For ZnSnAsP (I2_12_12_1), the aim is a volume per atom of 24.38 Å³, within 0.04 Å³, and the biaxial strain in the (001) plane needed for it is sought through calculations with MACE-MPA-0 in MACE 0.3.16. Runs could be performed at -3, -2, -1 and 0 % and at no other settings.

The first run, at 0 %, gives 24.68 Å³. The value so far was too high. Since stretching a crystal usually gives it more volume, the next run moved to -1 %, which gave 24.49 Å³.

The last two runs, joined by a straight line, point to about -1.6 %. The closest available setting, -2 %, gives 24.29 Å³. Although the results for -2 % and -1 % enclose the target of 24.38 Å³, neither lies within the tolerance, and no setting between them is available. The nearer one, -2 %, gives 24.29 Å³. Interpolating linearly suggests a setting of about -1.5 %.